# Setting the Young's modulus of Sc4GaIn (P-6m2) by share of Sc replaced by Zr

The aim here is to find the share of Sc replaced by Zr at which Sc4GaIn (P-6m2) has a Young's modulus of 121.2 GPa, give or take 1.0 GPa. Each run uses MACE-MPA-0 in MACE 0.3.16. For this, the options are 25, 50, 75 and 100 %, with nothing outside that list.

First up is 75 %, giving 118.2 GPa.

That is below the target, and a single run does not show which way to move, so a second run is made at 50 %. It gives 113.5 GPa.

By a linear estimate from the last two points, the target sits at about 91 %. The run at 100 %, the closest available, gives 123.0 GPa.

Between 75 % and 100 %, two adjacent settings, the result passes 121.2 GPa, yet neither one lands within tolerance. The nearest is 100 %, giving 123.0 GPa. A linear estimate places the crossing near 91 %.